## Control of volume per atom in HfTa2C3 (Immm) by biaxial strain in the (001) plane

At which biaxial strain in the (001) plane does the volume per atom of HfTa2C3 (Immm) reach 11.001 Å³, within 0.010 Å³? This is answered by calculations with LDA in GPAW. Calculations are available only at the following settings: -1.5, -1, -0.5 and 0 %.

We begin at 0 %, which yields 11.084 Å³. Result so far: too high. Physical basis for the next step: stretching a crystal usually gives it more volume. Next setting: −1 %, giving 10.926 Å³.

A straight line through the last two runs reaches the target at about −0.53 %. The nearest available setting is −0.5 %, which gives 11.005 Å³. Since this value is within the tolerance, no further run is needed. In total, the search took three runs.